Among 14 crystals that contain tungsten, I searched for one with a transverse speed of sound of 4.3 km/s, within 0.1 km/s. The calculations used PET-OMat-S in UPET, one candidate per run. Earlier calculations give the mean nearest-neighbour distance of each candidate. Here they are:

| candidate | structure | mean nearest-neighbour distance (Å) |
|---|---|---|
| WMoSi3Ge | Amm2 | 2.624 |
| Al5RhWMo | P4/mmm | 2.710 |
| WGe2 | I4/mmm | 2.695 |
| TiNbCo8W2 | P3m1 | 2.459 |
| WN | WC type | 2.208 |
| Ta2W2Mo3 | C2/m | 2.754 |
| TaNb2WMo | Amm2 | 2.778 |
| TiWSe2 | P-3m1 | 2.590 |
| TaWCN | P4/mmm | 2.185 |
| TiTaAlW | P4mm | 2.768 |
| AlWC2 | P-6m2 | 2.034 |
| Ti6CoNi2W3 | Cmmm | 2.654 |
| Ta3W | P4/mmm | 2.840 |
| WO3 | ReO3 type | 1.929 |

Earlier results tell us something about crystals that contain tungsten. When the mean nearest-neighbour distance is larger, the transverse speed of sound is mostly lower. I relied on that.

TiTaAlW came first. Its transverse speed of sound is 2.7 km/s. The result is below the target. I moved to a crystal with a smaller mean nearest-neighbour distance, AlWC2 with 2.034 Å. It comes out at 3.2 km/s. That is too low. So the next candidate has a smaller mean nearest-neighbour distance: WO3, at 1.929 Å. It gives 4.3 km/s. That matches the target of 4.3 km/s. The search ends with this crystal, after three runs.